Question: which of 11 crystals that contain oxygen has an effective electron mass of 0.470 mₑ, within 0.060 mₑ? The effective electron mass is calculated with PBEsol in Quantum ESPRESSO 7.5, one candidate at a time. The structures were relaxed beforehand with r2SCAN, a different method.

Earlier calculations give the band gap of each candidate:

| candidate | structure | band gap (eV) |
|---|---|---|
| MgSiSnO5 | Amm2 | 2.4 |
| Sr2ZrHfO6 | P2_1/c | 3.9 |
| Nb2Pb4O9 | P-3m1 | 2.3 |
| SrCaC2O6 | Pmc2_1 | 4.8 |
| Sc3InO6 | Pm | 2.7 |
| SrHfO3 | I4/mcm | 4.1 |
| Zr2SiGeO8 | I-4 | 4.1 |
| Al3InO6 | Pm | 1.7 |
| Hf2SiGeO8 | I-4 | 4.6 |
| ZrO2 | C2/m | 4.4 |
| BaSrHf2O6 | I-42m | 3.9 |

The choice is guided by earlier results for crystals that contain oxygen: a larger band gap has mostly come with a larger effective electron mass.

First up is Sr2ZrHfO6, at 0.669 mₑ. This is too high. The next candidate should have a smaller band gap. Sc3InO6, at 2.7 eV, gives 0.506 mₑ. This crystal is the one the search was looking for.